Which share of Ru replaced by Co brings the Grüneisen parameter of AlRu (CsCl type) to 1.644, give or take 0.004? Runs with PET-OMAD-S in UPET settle it. The available runs cover 0, 25, 50, 75 and 100 % and nothing in between.

A first run at 25 % returns 1.778. The value is above the target. One point gives no direction, so we try 75 % next and get 1.642. With the target reached within the tolerance, no further runs are needed. In total the search took two runs. By interpolation between the runs, the setting for exactly 1.644 is roughly 74.3 %.